The target is a Young's modulus of 239.6 GPa, with a tolerance of 7.0 GPa, and the candidates are 9 crystals of space group C2 that contain phosphorus. Their Young's modulus is calculated one by one with PET-MAD-S 1.6+D3(BJ) in UPET 0.3.1.

Earlier calculations provide the formation energy of each candidate, and the table below summarises them.

```
candidate     formation energy (eV/atom)
Nb4As3P                            -0.90
Al5In3As2P6                        -0.55
TaNbP2                             -1.11
Ga2In2Sb3P                         -0.23
AlIn7As2P6                         -0.40
Al7InAs2P6                         -0.64
Ga2In2SbAs2P                       -0.34
Ga3In2P5                           -0.44
AlIn3Sb2P2                         -0.26
```

Among crystals of space group C2 that contain phosphorus, earlier results show that those with a higher formation energy mostly have a lower Young's modulus. This trend guided the choice of candidates.

The search begins with Ga2In2SbAs2P, for which the calculation gives 82.5 GPa. This is too low, so a crystal with a lower formation energy is tried next: Nb4As3P, whose formation energy is -0.90 eV/atom. It gives 239.0 GPa. This crystal therefore meets the target of 239.6 GPa, and no further candidates need to be examined.